Among 14 crystals that contain tin, we look for one with a maximum zone-centre phonon frequency without LO shift of 432.7 cm⁻¹, within 20.0 cm⁻¹. Each candidate is calculated in turn, using r2SCAN in VASP.

Earlier calculations give the following values of mean nearest-neighbour distance for the candidates.

| candidate | structure | mean nearest-neighbour distance (Å) |
|---|---|---|
| SnPbSe2 | R-3m | 3.03 |
| Pt3Sn | Cu3Au type | 2.85 |
| CuSn | NiAs type | 2.60 |
| Ti3Sn | Cu3Au type | 2.94 |
| MgSnN2 | P3m1 | 2.05 |
| SrAlSn | P-6m2 | 2.96 |
| TiFe2Sn | Heusler | 2.60 |
| Sn2TeSe | R-3m | 3.06 |
| Sn4Se3S | Pm-3m | 2.98 |
| Si2Sn | I-4m2 | 2.49 |
| Ba2TiSnO6 | Fm-3m | 2.17 |
| SiSn2 | P3m1 | 2.64 |
| SnPbSe2 | Pmm2 | 2.93 |
| GeSn2C | P-4m2 | 2.36 |

For crystals that contain tin, previous results suggest that the maximum zone-centre phonon frequency without LO shift is mostly lower where the mean nearest-neighbour distance is larger. The choice is guided by this.

We start with Pt3Sn, whose maximum zone-centre phonon frequency without LO shift comes out as 171.5 cm⁻¹. The value is below the target, so we turn to a crystal with a smaller mean nearest-neighbour distance. For Si2Sn, at 2.49 Å, the result is 443.8 cm⁻¹. So this crystal is the answer, matching 432.7 cm⁻¹ closely enough.